We want to find, among 11 crystals of space group P3m1, one with a mean nearest-neighbour distance of 2.6996 Å, give or take 0.0300 Å. Candidates are calculated one after another with r2SCAN in the unnamed code.

For every candidate, the mean atomic mass is known in advance and is listed below.

```
candidate	mean atomic mass (u)
HfTiAsC	78
TiTa3N2	103
In2Ni2Au	109
AgAuPd2Sn	127
MoGeC2	48
Ga5InP6	54
Ge9Sn4Pb3	109
Si5C3	22
ZrNbCN	53
Ga4In8Sb10PN	103
Mg3Zn3SeS5	42
```

Previous results for crystals of space group P3m1 point to a trend: a higher mean atomic mass mostly comes with a larger mean nearest-neighbour distance. The search follows this trend.

Starting with Si5C3, the result is 1.9040 Å.

Since the value is too low, a crystal with a higher mean atomic mass comes next. That is AgAuPd2Sn, at 127 u, and it yields 2.6926 Å.

This is the crystal in question, found after two runs.